The volume per atom of MgZn2CdO4 (Cm) as a function of biaxial strain in the (001) plane

A series of PBE calculations in Quantum ESPRESSO was undertaken to establish the biaxial strain in the (001) plane at which the volume per atom of MgZn2CdO4 (Cm) lies within 0.020 Å³ of 13.133 Å³. Only the settings -2, -1, 0, +1 and +2 % are open to calculation in the present work.

The initial run was made at +1 % and produced 13.488 Å³. The value obtained so far is too high. Since stretching a crystal usually gives it more volume, the next run was made at -1 %, which gives 13.252 Å³.

A linear estimate from the last two results places the target at about -2.0 %. The run was made at -2 %, the closest setting available, and yielded 13.125 Å³. The run at -2 %, with 13.125 Å³, satisfies the target of 13.133 Å³. In total, three runs were made.